Which biaxial strain in the (001) plane brings the mean nearest-neighbour distance of KNbO3 (cubic perovskite) to 2.211 Å, within 0.001 Å, can be answered with LAK calculations in VASP, and that is what was done here. Keep in mind that the available settings are limited to 0, +0.75, +1.5 and +2.25 %.

The first run, at 0 %, gives 2.195 Å. At this point the result is too low. We know that stretching a crystal usually moves its atoms apart, so the search moves to +0.75 %, and that run gives 2.200 Å.

A linear estimate from the last two results points to roughly +2.40 %. Running at +2.25 %, the nearest setting to that, gives 2.211 Å. That meets the target within the tolerance, so we can stop here.